**The strain along [001] under uniaxial stress that brings Mn2Fe2Ni5Pt (P4mm) to a chosen mean nearest-neighbour distance**

The mean nearest-neighbour distance of Mn2Fe2Ni5Pt (P4mm) should come to 2.5209 Å, within 0.0005 Å. The question is which strain along [001] under uniaxial stress achieves this, and PET-OMat-S calculations in UPET 0.3.1 settle it. The calculations could be run only at -1, -0.5, 0, +0.5 and +1 %.

The first run, at +0.5 %, gives 2.5252 Å. The value stands too high at this point. Because stretching a crystal usually moves its atoms apart, the right move is clear. The search goes to −0.5 %. There it finds 2.5206 Å. It lies within the tolerance of the target. No further run is needed. Interpolation between the runs suggests that −0.435 % would give exactly 2.5209 Å.